Our aim is to tune the biaxial strain in the (0001) plane until the strain normal to the plane of CdHgTeS (R3m) equals -1.1 % within 0.2 %, with every step computed using PBE in VASP. For this question we are restricted to runs at -3, -1.5, +1.5 and +3 %.

The first run, at +3 %, gives -2.2 %.

The result up to this point is too low. It is known that a crystal that is stretched in a plane usually gets thinner across it, so the setting has to be shifted accordingly, and with +1.5 % the calculation gives -1.2 %.

The result is close enough to the target value of -1.1 % to fall within the tolerance, and the search is complete after two runs.